**The ionisation energy of films that contain hafnium: looking for a target value**

The question in this section is which of 12 films that contain hafnium has an ionisation energy of 7.7 eV, to within 0.1 eV. The ionisation energy was calculated one candidate at a time with PBE in CP2K. The geometries come from an earlier relaxation with PBEsol.

The following table shows the band gap of each candidate, which was obtained in earlier calculations.

```
candidate       crystal structure    film  band gap (eV)
HfSiO4(110)                 F-43m   5.8 Å          0.856
Sr2HfSnO6(100)               I4/m  11.4 Å          2.643
BaSrHf2O6(100)              I-42m  11.6 Å          3.752
ZrHfS4(010)                P2_1/m   7.5 Å          1.195
ZrHfSe4(100)                I-4m2   7.9 Å          0.382
HfTiO4(100)                Pmn2_1   5.8 Å          4.110
SrHfO3(100)                I4/mcm   8.6 Å          3.716
Hf2AgN3(11-20)               R-3m   9.8 Å          1.786
HfO2(010)                  P2_1/c  10.4 Å          1.892
HfSe2(001)                 P2_1/c  16.2 Å          0.900
HfSnO4(010)                P2_1/m   3.4 Å          2.883
Hf3SnO8(001)                 Immm  10.2 Å          1.813
```

Previous results indicate that, for films that contain hafnium, those with a larger band gap tend to have a higher ionisation energy as well. I used this to select the candidates.

I began with Hf2AgN3(11-20), which gives 4.4 eV.

The value is below the target, so the next candidate has a larger band gap. This is HfTiO4(100) (4.110 eV), which gives 7.7 eV.

This lies close enough to the target of 7.7 eV, so the search ended with this crystal after two runs.